What share of Si replaced by C gives Si (diamond) the wanted mean nearest-neighbour distance

I want the share of Si replaced by C at which Si (diamond) has a mean nearest-neighbour distance of 1.955 Å, to within 0.020 Å. The runs are PET-OMat-S calculations in UPET 0.3.1. The settings available to me are 0, 37.5, 50, 87.5 and 100 %, and no others.

The first setting I try is 50 %. Result: 1.895 Å. Too low, and the direction is unknown after one run. Second run at 87.5 %: 1.636 Å. The linear estimate from the last two runs is about 41 %. Nearest setting available: 37.5 %. Result: 1.998 Å. Between 37.5 % and 50 % there is no further setting to try. Their results bracket 1.955 Å, but neither falls within the tolerance. I note 37.5 % as the closest, with 1.998 Å, and a linear estimate of about 43 % for where 1.955 Å would be reached.